The question here is the pressure at which WGePbO6 (P2) attains a minimum direct gap of 3.442 eV, within 0.020 eV, and it is answered by calculations with PBE in CP2K 2026.2. All structures had first been relaxed with PBEsol. Runs could be performed at 0, 0.5, 1 and 2 GPa and at no other settings.

Starting at 0 GPa, the value obtained is 3.635 eV.

With the first run placed at the extreme end of the range and its result too high, the search could only move in one direction. 1 GPa was therefore tried next, giving 3.372 eV.

By a linear estimate from the last two runs, the target lies at about 0.73 GPa. At 0.5 GPa, the nearest setting available, the value is 3.492 eV.

In the end, none of the available settings is suitable. The target of 3.442 eV sits between the results of 0.5 GPa and 1 GPa, neither of which is close enough. The best available is 0.5 GPa, at 3.492 eV, while linear interpolation points to about 0.71 GPa.